We search for the biaxial strain in the (0001) plane that sets the density of SiC2 (P-3m1) to 3.22 g/cm³ within 0.01 g/cm³. Each run uses PET-OMAD-S in UPET 0.3.1. Calculations are available only at -1, -0.5, 0, +0.5 and +1 %.

Our first run uses 0 % and returns 3.19 g/cm³. The current result is too low. It is known that stretching a crystal usually lowers its density. This points to -0.5 %, which yields 3.22 g/cm³. The search is complete after two runs, as this result lies within the tolerance.